At which biaxial strain in the (0001) plane does the minimum direct gap of NaSbO3 (R-3) come to 3.42 eV, within 0.03 eV? We answer this with SCAN calculations in VASP 6.6.1. The structures used here had been relaxed with PBE. The available settings are limited to -1.2, 0, +1.2 and +2.4 %.

At 0 %, the first run gives 3.25 eV. The value is too low, but a single run cannot tell which way to move. At +1.2 % we get 3.05 eV. A straight line through the last two runs reaches the target at about −1.0 %. The nearest available setting, −1.2 %, gives 3.42 eV. This is within tolerance of the target, so the search ends.

Each run from this report appears below in the sequence in which it was made.

```
strain (%)  minimum direct gap (eV)
0                              3.25
1.2                            3.05
−1.2                           3.42
```